The question is which strain along [010] under uniaxial stress gives ZrTiPb2O6 (Amm2) a uniaxial stress of -1.917 GPa, with a tolerance of 0.200 GPa. PET-OMat-S calculations in UPET 0.3.1 settle it. Runs are restricted to -2, -1, +1 and +2 %, and the search is confined to these settings.

A first run at +2 % yields 2.690 GPa.
It is known that more stretching needs more tensile stress. Because the current value is too high, the next run used -1 % and obtained -1.181 GPa.
The last two runs, joined by a straight line, point to about -1.6 %. At -2 %, the nearest available setting, the result is -2.020 GPa.
This is within the tolerance. The search is complete after three runs.